**How to tune the minimum direct gap of ZnBeO2 (P3m1) through the thickness of a film with (11-20) faces**

Our goal is a minimum direct gap of 2.49 eV for ZnBeO2 (P3m1), within 0.01 eV, and the setting we can change is the thickness of a film with (11-20) faces. We find it by running LDA calculations in GPAW. These calculations did not relax the structures themselves. The structures had already been relaxed with PBE. Only the following settings are open to us for calculations: 4.5, 5.9, 7.4 and 8.9 Å. Any answer must come from one of these.

The first run, at 7.4 Å, gives 2.41 eV.

The value is below the target. With only one result, we do not yet know which direction raises it, so we try 5.9 Å next and get 2.50 eV.

That result lies within the tolerance, and we can stop here. The search took two runs.